We look for a band gap of 2.60 eV, within 0.20 eV, among 9 films that contain oxygen. Each candidate is calculated in turn with PBEsol in GPAW.

The table below collects the mean nearest-neighbour distance for every candidate, as found in earlier calculations.

| candidate | crystal structure | film | mean nearest-neighbour distance (Å) |
|---|---|---|---|
| TlSn2SbO6(010) | Amm2 | 8.6 Å | 2.04 |
| LaNbSi2O8(100) | I-4m2 | 6.9 Å | 1.74 |
| ZnCdO2(11-20) | R3m | 10.1 Å | 1.97 |
| SiO2(100) | rutile | 14.7 Å | 1.76 |
| TaNO(010) | P2_1/c | 7.5 Å | 1.97 |
| HfGeO4(001) | P2/c | 9.9 Å | 1.92 |
| CaSO4(001) | Cmcm | 14.0 Å | 1.63 |
| Y2TeO2(100) | I4/mmm | 5.8 Å | 2.35 |
| Ti2SO(010) | Imm2 | 6.1 Å | 2.08 |

For films that contain oxygen, earlier results suggest that mean nearest-neighbour distance and band gap move in opposite directions: a larger mean nearest-neighbour distance usually means a smaller band gap. This is how the candidates are chosen.

The first candidate is CaSO4(001), with a band gap of 5.60 eV. Above the target. Next is ZnCdO2(11-20), with a mean nearest-neighbour distance of 1.97 Å, which is larger. The calculation gives 0.67 eV. The linear estimate from the last two results is a mean nearest-neighbour distance of about 1.84 Å. The closest remaining candidate is HfGeO4(001) (1.92 Å). It gives 2.61 eV. Since this lies within the tolerance, the search ends with this crystal.